This search looks for the share of Cl replaced by I that brings the band gap of Cs2SnPbCl6 (P4/mmm) to 1.41 eV. A deviation of up to 0.03 eV is accepted. All runs use PBE in GPAW 26.7.0. The set of possible settings was limited to 0, 16.7, 50, 83.3 and 100 %.

We begin at 50 %. The result is 1.02 eV. The target is higher than this. A second point at 100 % is taken to find the direction. It returns 0.84 eV.

The last step went the wrong way. The next run is at 16.7 %, on the other side. It gives 1.18 eV. The result moved toward the target but fell short. We continue to 0 %. This gives 1.41 eV. The tolerance is met, and the search stops after four runs.